Here we want to know what biaxial strain in the (0001) plane brings the volume per atom of GaInSbN (R3m) to 21.157 Å³, within a tolerance of 0.040 Å³. Each step is a calculation with PBEsol using VASP. In this tutorial, the only settings we can run are -1, 0, +1 and +2 %.

The first calculation, at 0 %, gives 21.436 Å³. So far the value is too high. Since stretching a crystal usually gives it more volume, the next setting should lie on the side this points to, so we try -1 %. It gives 21.152 Å³. This result is close enough to the target of 21.157 Å³, and the search stops here after two runs.